# Finding the share of Ge replaced by Si that gives HfRhGe (P-62m) its target volume per atom

At which share of Ge replaced by Si does the volume per atom of HfRhGe (P-62m) hit 15.798 Å³, within 0.040 Å³? We find out by running PBE calculations in VASP 6.6.1. Keep in mind that the calculations can only be done at 0, 33.3, 66.7 and 100 %.

We start at 0 % and get 16.588 Å³. Run one was already at the end of the range, and the value was too high. That leaves one direction to go, so the next run used 33.3 %. Result: 16.371 Å³.

That moved toward the target but fell short, so we push on to 66.7 % and get 16.061 Å³. A straight line through the last two runs reaches the target at about 95 %. The nearest available setting is 100 %, which gives 15.824 Å³. The search ends here, since this is within the tolerance. Total: four runs.